# Setting the volume per atom of HfVO4 (Pc) by adjusting the biaxial strain in the (001) plane

This section determines the biaxial strain in the (001) plane for which HfVO4 (Pc) attains a volume per atom of 10.79 Å³, to within 0.02 Å³, using PET-OMat-S calculations in UPET. It should be kept in mind that the runs are restricted to the settings -3, -2, -1 and 0 %.

At 0 %, the first run gives a value of 10.91 Å³. Stretching a crystal usually gives it more volume, as is known from physics. With the current value too high, this fixes the side on which the next setting lies, and −2 % was therefore run. Its result was 10.68 Å³.

A straight line through the last two results reaches the target at about −1.0 %. The nearest available setting is −1 %, which gives 10.80 Å³. With this result the target of 10.79 Å³ is met within the tolerance, and the search ends.